# Setting the mean nearest-neighbour distance of TiSnC2 (R-3m) by means of biaxial strain in the (0001) plane

This section looks for the biaxial strain in the (0001) plane that gives TiSnC2 (R-3m) a mean nearest-neighbour distance of 2.2345 Å, within 0.0020 Å. All runs use PBE in SIESTA. Calculations are available only at -3.6, -2.4, -1.2 and 0 %.

A first calculation at 0 % yields 2.2670 Å. A result that is too high calls for a change of setting. The change is chosen because stretching a crystal usually moves its atoms apart. -2.4 % is taken next. It yields 2.2413 Å.

The value moved toward the target but did not reach it. A run further on, at -3.6 %, gives 2.2293 Å. Settings -3.6 % and -2.4 % are neighbours. One result lies above 2.2345 Å, the other below it. Both are outside the tolerance. The closer result belongs to -3.6 % and is 2.2293 Å. A linear estimate places the target at about -3.1 %.